Runs with rev-vdW-DF2 in CP2K are used to find the biaxial strain in the (0001) plane at which ZrHf2Se6 (P-3m1) reaches a volume per atom of 25.40 Å³. A deviation of up to 0.05 Å³ is accepted. Runs are possible only at -0.8, 0, +0.8 and +1.6 %.

The search begins with a run at -0.8 %, which gives 25.08 Å³.

The current value is too low. The next setting follows from physics, because stretching a crystal usually gives it more volume. We choose +0.8 %. It yields 25.69 Å³.

Drawing a straight line through the last two results gives about +0.04 %. The nearest setting we can use is 0 %. There the value is 25.39 Å³.

The tolerance is met, so the search ends. It took three runs in total.